**A worked search: matching a target formation energy among crystals that contain aluminium**

We want to find, among 15 crystals that contain aluminium, a crystal with a formation energy of −2.9898 eV/atom, allowing 0.1000 eV/atom either way. The formation energy is calculated for one candidate after another with PBEsol in SIESTA 5.4.2.

Here is the mean atomic mass of each candidate, known before the search begins.

```
candidate           mean atomic mass (u)
Y3AlO6 (R3)                        38.97
Al4CuPt (P4/mmm)                   61.09
Al2GaIn4BSb8 (Cm)                  97.99
Al2O3 (Pbcn)                       20.39
AlGaB3P3N2 (Cm)                    25.01
Ti6AlBSb (P-6)                     49.64
AlGa2N3 (R3)                       34.74
TiAlInP3 (P3m1)                    47.10
Al2PN (P-4m2)                      24.74
AlIn6As2P5 (I4mm)                  72.90
AlP (WC type)                      28.98
Li2AlGaO4 (C222_1)                 21.82
YScAl2N4 (P4mm)                    30.48
AlGa2As3 (P-4m2)                   65.20
Sc2AlBiO6 (P-6m2)                  42.19
```

Among crystals that contain aluminium, earlier results show that the formation energy is mostly higher when the mean atomic mass is higher. This guides our choice of candidate.

Starting with Al2GaIn4BSb8, we get a formation energy of 0.0521 eV/atom.

To bring the value down toward the target, we try Sc2AlBiO6, with a lower mean atomic mass of 42.19 u. The result is −2.7026 eV/atom.

From a linear estimate through the last two points, the target lay near a mean atomic mass of 36.37 u. The nearest candidate left was AlGa2N3, with 34.74 u. Its result was −1.0439 eV/atom.

Against our expectation, AlGa2N3 gives a result further from the target. Clearly more than the mean atomic mass matters here, and we carry on. We are above the target, so we go to Li2AlGaO4, whose mean atomic mass of 21.82 u is lower. This gives −2.4076 eV/atom.

Too high. The next candidate should have a lower mean atomic mass, so we take Al2O3, at 20.39 u, and get −3.0381 eV/atom.

This lies within the tolerance, so the search ends with this crystal.